At which pressure does the volume per atom of Hf3Ti2Nb2C7 (Imm2) reach 11.207 Å³? A deviation of 0.040 Å³ is allowed. The runs use PET-MAD-S 1.6 in UPET. The settings at which a calculation may be performed are restricted to 0, 5, 10 and 20 GPa.

Start at 10 GPa. The result is 11.014 Å³. So far the result was too low. It is known that pressure lowers the volume per atom. That pointed to 5 GPa as the next setting. The run gave 11.213 Å³. This is within the tolerance. The search ends here.